Sought is the pressure that brings the lattice parameter b of Li2BiSbS4 (Pmma) to 5.345 Å, to within 0.002 Å, as calculated with PBEsol in SIESTA 5.4.2. The setting must be one of 0, 0.5, 1 and 1.5 GPa, as no other runs are possible.

To begin, 0 GPa is tried, giving 5.358 Å. The value so far is too high. Since pressure usually shortens the lattice parameters, the next setting is 0.5 GPa, which gives 5.346 Å. That result is close enough to the target of 5.345 Å, and the search stops after two runs.